Calculations with PET-OMat-S in UPET 0.3.1 were performed for one candidate at a time, in order to identify among 15 crystals of space group Pmc2_1 that contain phosphorus one whose mean nearest-neighbour distance is 2.4407 Å, within 0.0200 Å.

The candidates are listed below together with their known mean atomic mass.

| candidate | mean atomic mass (u) |
|---|---|
| Al2PN | 24.74 |
| Ru2AsP | 77.01 |
| AlInP2 | 50.94 |
| ScMnNi2P2 | 46.54 |
| AlBP2 | 24.93 |
| In2PN | 68.66 |
| In2AsP | 83.88 |
| GaAlP2 | 39.66 |
| MnFeP2 | 43.18 |
| Al2AsP | 39.96 |
| GaInAsP | 72.61 |
| ZrAsP | 65.71 |
| Mn2AsP | 53.94 |
| Ga2PN | 46.11 |
| B2PN | 16.65 |

Among crystals of space group Pmc2_1 that contain phosphorus, a higher mean atomic mass has been found in earlier results to go mostly with a larger mean nearest-neighbour distance, and the choice of candidates was guided accordingly. For Al2PN, the first candidate, the calculation gave 2.0384 Å. As the value fell short of the target, AlInP2, whose mean atomic mass is higher at 50.94 u, was calculated next and gave 2.4288 Å. With 2.4288 Å, AlInP2 lies within the tolerance of the target. The search required two runs.